# Screening of crystals of three elements for a chosen band gap

To find which of 13 crystals of three elements has a band gap of 4.78 eV within 0.20 eV, I calculated the candidates one by one using GPAW at the r2SCAN level. Before these calculations, I relaxed the crystal structures with PBEsol.

The mean atomic mass of each candidate is already known and is listed below.

| candidate | structure | mean atomic mass (u) |
|---|---|---|
| KZnF3 | cubic perovskite | 32.3 |
| Al3BN4 | P-43m | 18.5 |
| Al2GaCo3 | P4/mmm | 50.1 |
| CuScO2 | R-3m | 35.1 |
| Si3CO8 | C2 | 18.7 |
| GeSnTe2 | Cm | 111.6 |
| GeSnTe2 | Pm | 111.6 |
| TiPdSi2 | Pmn2_1 | 52.6 |
| SiGe2C | P3m1 | 46.3 |
| GaInO3 | C2/m | 46.5 |
| YNi2Ge2 | I4/mmm | 70.3 |
| YHF2 | P4/mmm | 32.0 |
| AgPd2Ru | Heusler | 105.4 |

In earlier results for crystals of three elements, those with a higher mean atomic mass mostly had a smaller band gap. I relied on this when choosing the next candidate.

1. I began with Al2GaCo3, which gave 0.00 eV.
2. As the result was below the target, the next candidate needed a lower mean atomic mass. Si3CO8, with 18.7 u, gave 6.70 eV.
3. I estimated the required mean atomic mass at about 27.7 u with a straight line through the last two points. YHF2, at 32.0 u, was the closest match left and gave 4.65 eV.

That places the crystal within the tolerance, and the search among the candidates ended there.